Setting the density of states near the Fermi level of Ni (bcc) by variation of pressure

Target for this series: a density of states near the Fermi level of 1.79 states/eV per atom for Ni (bcc), within 0.01 states/eV per atom, by adjusting the pressure. Calculations are done with PBEsol in Elk. The geometries were not relaxed in these calculations but taken from an earlier relaxation with LDA. It should be recorded that runs were possible at 0, 2.5, 5 and 10 GPa and at no other settings.

The first run, at 2.5 GPa, gave 1.81 states/eV per atom. As the value is too high and the direction is not yet known, a second point was calculated at 5 GPa. The result was 1.79 states/eV per atom. The target is thus met within the tolerance, and the search concludes.